The task is to identify which of 17 crystals of two elements has a minimum direct gap of 1.3 eV, within 0.2 eV. The minimum direct gap is calculated for one candidate at a time with HSE06 in VASP. The crystal structures used here had previously been relaxed with r2SCAN. The mean atomic mass of each candidate is already known and is listed below.

| candidate | structure | mean atomic mass (u) |
|---|---|---|
| Ta2O5 | C2/m | 63 |
| OsSb2 | Pnnm | 145 |
| MgSe2 | P6_3/mmc | 61 |
| BaSe3 | P-42_1m | 94 |
| Rb2Se | antifluorite | 83 |
| FeF2 | rutile | 31 |
| Al2O3 | C2/m | 20 |
| Ag2O3 | Fdd2 | 53 |
| PbSe2 | I4/mcm | 122 |
| In3Fe | P4_2/mnm | 100 |
| Zn3As2 | P4_2/nmc | 69 |
| Y2Se3 | R-3c | 83 |
| BP | wurtzite | 21 |
| CuF | wurtzite | 41 |
| Ca2Pb | antifluorite | 96 |
| GaN | wurtzite | 42 |
| TiS2 | P4_2/nmc | 37 |

The selection relies on a trend seen in earlier results for crystals of two elements: those with a higher mean atomic mass mostly have a smaller minimum direct gap. For GaN, the first candidate, the calculated minimum direct gap is 3.2 eV. With the result too high, a candidate with a higher mean atomic mass is selected, namely Rb2Se at 83 u. It yields 3.0 eV. To lower the result, the next crystal has a higher mean atomic mass: PbSe2, at 122 u. Its calculation gives 0.8 eV. Using a linear estimate from the last two results, the target corresponds to a mean atomic mass of about 113 u. In3Fe is closest with 100 u, and its calculation yields 0.9 eV. The result lies below the target, so BaSe3 is taken next because of its lower mean atomic mass of 94 u. It gives 2.0 eV. Since the result exceeds the target, the next candidate should have a higher mean atomic mass. This is Ca2Pb (96 u), which gives 1.2 eV. This crystal matches the target of 1.3 eV within the tolerance. The search ends after six runs.